**The substitution energy across gold-doped crystals: a search for one value**

Our goal is a substitution energy of 0.7 eV, within 0.1 eV, among 8 gold-doped crystals. We compute the substitution energy of one candidate after another with PET-OMat-S in UPET. Earlier calculations give the distance to the site's neighbours of each candidate:

```
candidate	crystal structure	defect	mean distance to neighbours (Å)
PdPt5Si3	C2	Au-doped, cell of 36 atoms	2.7517
Li2GaRh	F-43m	Au-doped, cell of 32 atoms	2.6774
In2Ni	I4/mcm	Au-doped, cell of 24 atoms	2.8508
ZrCd2	cubic Laves	Au-doped, cell of 24 atoms	2.8194
Co5NiS8	F-43m	Au-doped, cell of 56 atoms	2.3774
NiSi2	fluorite	Au-doped, cell of 24 atoms	2.5267
BeF2	P6_222	Au-doped, cell of 27 atoms	2.1456
SrPt2	cubic Laves	Au-doped, cell of 24 atoms	2.8138
```

Earlier results for gold-doped crystals show that those with a larger distance to the site's neighbours mostly have a lower substitution energy. We use this to guide the choice.

We start with Au-doped PdPt5Si3, whose substitution energy comes out at 1.2 eV. We need a lower value, so we choose Au-doped ZrCd2, with a larger distance to the site's neighbours of 2.8194 Å. Its result is -0.5 eV. A linear estimate from the last two results points to a distance to the site's neighbours of about 2.7716 Å. We take Au-doped SrPt2, at 2.8138 Å the closest remaining candidate, and obtain 0.5 eV. With a target of 0.7 eV, the results and the search rule bound the distance to the site's neighbours below by 2.7517 Å and above by 2.8138 Å. No untried candidate lies within these bounds, so the search stops after three runs without a result. The closest result is that of Au-doped SrPt2, 0.5 eV.